**Search over pressure for a set mean nearest-neighbour distance of TiSi2 (Fddd)**

Goal for TiSi2 (Fddd): find the pressure that gives a mean nearest-neighbour distance of 2.5107 Å, to within 0.0010 Å. Runs are done in the unnamed code at the r2SCAN level. Calculations are limited to 0, 2, 4 and 6 GPa.

At 6 GPa the result is 2.5024 Å.
Current value too low. As pressure usually brings the atoms closer together, 4 GPa is the setting to try now. It gives 2.5107 Å.
This meets the target of 2.5107 Å. Search ends.